## Identifying a crystal with a prescribed ionisation energy among films with (110) faces

The aim is to identify which of 13 films with (110) faces has an ionisation energy of 9.270 eV, to within 0.100 eV. The ionisation energy is calculated with HSE06 in VASP 6.6.1, one candidate at a time. Structural relaxation had been carried out beforehand with PBE, and the resulting structures were used without further change. Earlier calculations provide the band gap for every candidate. These values are collected below.

```
candidate       crystal structure                     film  band gap (eV)
SiGe(110)             zinc blende         15.8 Å, H-capped          1.534
BaCaMg4N4(110)                  –  11 Å, Ca at the surface          0.595
InN(110)              zinc blende                   14.3 Å          0.859
BP(110)               zinc blende                    6.4 Å          1.448
CaSe(110)               rock salt                    4.2 Å          3.322
MgZn2O3(110)               Cmc2_1                    9.7 Å          3.471
Ba2S3(110)                 I4_1md                    6.5 Å          2.703
Ga2BiSb(110)                I-42d                    8.9 Å          0.800
YScN2(110)                 P4/mmm                    7.1 Å          1.158
NaBr(110)               rock salt                    6.4 Å          4.521
MgTe(110)             zinc blende                   16.1 Å          3.212
SiO2(110)                  rutile                   12.0 Å          5.632
ScAuSn(110)          half-Heusler                    4.6 Å          0.758
```

In selecting candidates, use is made of the observation, based on earlier results for films with (110) faces, that a larger band gap is mostly associated with a higher ionisation energy. The calculation for ScAuSn(110), taken first, gives 4.202 eV. The result is below the target, which points to a crystal with a larger band gap. For SiO2(110), with a band gap of 5.632 eV, the value obtained is 9.293 eV. The deviation from the target lies within the tolerance. This crystal is accordingly the one sought, found after two runs.